The target was a lattice parameter c of 10.09 Å, within 0.01 Å, for TaNb4N5 (Cm), to be reached by choosing the share of N replaced by O. The calculations were done with r2SCAN in VASP. The calculations could be set up only at the following settings: 0, 6.67, 10 and 20 %.

The first run, at 10 %, gave 10.06 Å. Since the result was too low and a single run did not show the direction, 0 % was tried next. The value there was 10.04 Å. A linear estimate from the last two runs put the target at about 25.0 %, so the next run was at 20 %, the closest setting available. It gave 10.09 Å. This met the target within the tolerance. In all, three runs were made.